This entry searches 10 crystals of space group P6/mmm for one with a density of 2.171 g/cm³, allowing 0.200 g/cm³. I calculate candidates in turn with PBE, using the unnamed code.

The following table gives the known mean atomic mass for every candidate.

| candidate | mean atomic mass (u) |
|---|---|
| Y3N2 | 58.9 |
| CuW2 | 143.7 |
| FeGe | 64.2 |
| LiS3 | 25.8 |
| Hf4Te | 168.3 |
| RbMgH2 | 27.9 |
| In2Ge | 100.8 |
| Al4Ir | 60.0 |
| MgZr2O2 | 47.8 |
| BeS5 | 28.2 |

Earlier results for crystals of space group P6/mmm show that those with a higher mean atomic mass mostly have a higher density. This guides the choice of the next candidate.

The calculation for FeGe, the first candidate, gives 7.567 g/cm³.

That is too high, so the next candidate should have a lower mean atomic mass: LiS3, with 25.8 u. It gives 2.043 g/cm³.

This is the crystal that was looked for, so the search ends here.